The aim is to find, among 10 crystals of space group R3m, a crystal whose maximum zone-centre phonon frequency without LO shift is 376 cm⁻¹ to within 10 cm⁻¹. Candidates were calculated one after another using PBEsol in VASP. For each candidate, the volume per atom has already been calculated. These values are collected below.

```json
[
  {"candidate": "AlCdPS", "volume per atom (Å³)": 22.2},
  {"candidate": "Ga2In3P5", "volume per atom (Å³)": 23.2},
  {"candidate": "ScGaHgO4", "volume per atom (Å³)": 12.5},
  {"candidate": "Al3GaSbAs3", "volume per atom (Å³)": 24.4},
  {"candidate": "Sc3AlInN5", "volume per atom (Å³)": 10.9},
  {"candidate": "ZnSnN2", "volume per atom (Å³)": 13.5},
  {"candidate": "CaLi4MgSi2", "volume per atom (Å³)": 18.3},
  {"candidate": "Ga2O3", "volume per atom (Å³)": 10.3},
  {"candidate": "CaZn3O4", "volume per atom (Å³)": 13.1},
  {"candidate": "Ga4InSbAs4", "volume per atom (Å³)": 25.0}
]
```

The selection is guided by earlier results for crystals of space group R3m: in these, a larger volume per atom mostly goes with a lower maximum zone-centre phonon frequency without LO shift.

1. The value obtained for Sc3AlInN5, the starting candidate, is 678 cm⁻¹.
2. To lower the result, a candidate with a larger volume per atom is needed. AlCdPS, at 22.2 Å³, gives 420 cm⁻¹.
3. The last two results define a straight line. It reaches the target at a volume per atom of about 24.1 Å³. Among those left, Al3GaSbAs3 is closest, at 24.4 Å³, and gives 371 cm⁻¹.

This crystal meets the target within the tolerance and is the one sought.